# Target Fermi velocity of TiMoH (Amm2) and the biaxial strain in the (001) plane that yields it

This section determines the biaxial strain in the (001) plane that gives TiMoH (Amm2) a Fermi velocity of 4.16 ×10⁵ m/s, within 0.01 ×10⁵ m/s, from PBEsol calculations in CP2K. The available settings are limited to -2.4, -1.6, -0.8 and 0 %.

We start at 0 % and obtain 4.11 ×10⁵ m/s. Because the first run already sits at the end of the available range and its result is too low, the search continues on the one remaining side with -0.8 %, which yields 4.17 ×10⁵ m/s. The search therefore ends after two runs, since the result falls within the tolerance.